Finding the pressure that gives ZrAg (P4/nmm) a chosen density

We ask at which pressure the density of ZrAg (P4/nmm) reaches 8.66 g/cm³, within 0.04 g/cm³, and answer with r2SCAN calculations in the unnamed plane-wave code. Runs are available at 0, 3, 6, 9 and 12 GPa and at no other setting, so the answer must be one of these.

A first calculation at 0 GPa gives 8.27 g/cm³. The value so far is too low. Since pressure raises the density, we move to 3 GPa, which gives 8.47 g/cm³. We fit a straight line to the last two runs and read off about 5.8 GPa. The run at 6 GPa, nearest to that, gives 8.66 g/cm³. This is within the tolerance, so the search stops here.